# Screening of crystals of space group Cm for a given volume per atom

We ask which of 11 crystals of space group Cm has a volume per atom of 14.13 Å³, within 0.80 Å³. We compute the volume per atom for one candidate at a time with MACE-MPA-0 in MACE 0.3.16. Each candidate is listed with its known mean atomic mass.

```
candidate   mean atomic mass (u)
Ga4SbAsP2                   67.2
Co5NiPd                     65.7
Sn2Pb3SeS4                 106.6
Sn4Pb2Se5S                 109.7
ScBiO3                      60.4
SiGeO4                      27.5
GaIn3Sb3P                  101.3
Mg2Zn2CdO5                  37.2
TaNbN                       96.0
SnSeS                       76.6
In4Sb3P                    106.9
```

In earlier results for crystals of space group Cm, a higher mean atomic mass usually accompanies a larger volume per atom. Candidates are chosen with this in mind.

1. The first candidate is Ga4SbAsP2. Its volume per atom comes out as 23.64 Å³.
2. The value lies above the target, so we move to a lower mean atomic mass. Mg2Zn2CdO5 has 37.2 u and gives 13.11 Å³.
3. The result undershoots. A higher mean atomic mass should help, so we take ScBiO3 (60.4 u). It returns 14.29 Å³.

This lies within the tolerance, so this crystal is the one looked for.